**A search among crystals that contain oxygen for a target minimum direct gap**

The question considered here is which of 13 crystals that contain oxygen reaches a minimum direct gap of 3.259 eV to within 0.200 eV. Calculations in the unnamed plane-wave code with HISS+SOC address it, candidate by candidate.

The table below gives the mean atomic mass of the candidates, known before the search begins.

| candidate | structure | mean atomic mass (u) |
|---|---|---|
| MgP2O6 | C2/m | 20.2 |
| Sr2ZnWO6 | I4/m | 52.0 |
| CdO | wurtzite | 64.2 |
| MgTa2O6 | C2/m | 53.6 |
| Ca2ZnWO6 | I4/m | 42.5 |
| MgNb2O6 | C2/m | 34.0 |
| WO3 | ReO3 type | 58.0 |
| MgAs2O6 | C2/m | 30.0 |
| PbO | rock salt | 111.6 |
| BaO | P6_3/mmc | 76.7 |
| Ba2ZnWO6 | Fm-3m | 62.0 |
| GeSn3O8 | Cmmm | 46.4 |
| SrO | rock salt | 51.8 |

The choice of candidates draws on earlier results for crystals that contain oxygen, which indicate that a higher mean atomic mass mostly goes together with a smaller minimum direct gap. The calculation for CdO, taken first, gives 1.866 eV. The result is below the target, which points to a crystal with a lower mean atomic mass. For SrO, with a mean atomic mass of 51.8 u, the value obtained is 5.587 eV. The straight line defined by the last two results reaches the target at a mean atomic mass of approximately 59.6 u. The next calculation is therefore made for WO3, whose mean atomic mass of 58.0 u is closest, and gives 3.239 eV. The result matches the target of 3.259 eV within the tolerance, so this crystal is identified as the one sought.